One of 13 crystals of three elements is wanted with a minimum direct gap of 2.6 eV, within 0.2 eV. Candidates are calculated one at a time with DD-PBE0, using VASP. All values refer to crystal structures that were relaxed beforehand with r2SCAN. The mean atomic mass of all candidates is already available and is shown below.

```
candidate  structure  mean atomic mass (u)
HfPbO3      P6_3/mmc                 86.74
BeGeN2         I-42d                 27.41
SiGeO4          Cmmm                 27.45
GaAlSb2       Pmn2_1                 85.06
Al4GaSb5         I-4                 78.65
TiGeO4          Cmmm                 30.75
SrWO4         I4_1/a                 55.91
MgGeN2         I-42d                 31.24
CaWO4         I4_1/a                 47.99
Al4GaAs5         I-4                 55.23
Al2GaAs3       I-4m2                 58.08
Al4GaN5          I-4                 24.77
Al2TeSe4        I4/m                 71.06
```

For crystals of three elements, previous calculations show that those with a higher mean atomic mass usually have a smaller minimum direct gap, and the search makes use of this trend.

First in line is SiGeO4, with a calculated minimum direct gap of 6.1 eV.

The value lies above the target. A higher mean atomic mass is needed, and Al2TeSe4, with 71.06 u, gives 2.5 eV.

That is within the tolerance, so this crystal is the one the search was looking for, found after two runs.